# Pressure as a control on the volume per atom of Zr2Pb2N3F3 (Pmmm)

Using r2SCAN+rVV10 in the unnamed code, we searched for the pressure giving a volume per atom of 13.563 Å³ for Zr2Pb2N3F3 (Pmmm), to within 0.070 Å³. The search was limited to the settings for which runs were possible, namely 0, 5, 10 and 15 GPa.

The first run, at 0 GPa, gave 14.908 Å³. So far the value had been too high. As pressure lowers the volume per atom, the search continued at 5 GPa, where the result was 14.393 Å³.

A straight line through the last two runs reached the target at about 13.1 GPa. The nearest available setting was 15 GPa, which gave 13.569 Å³. That result lay close enough to the target of 13.563 Å³, so no further runs were made.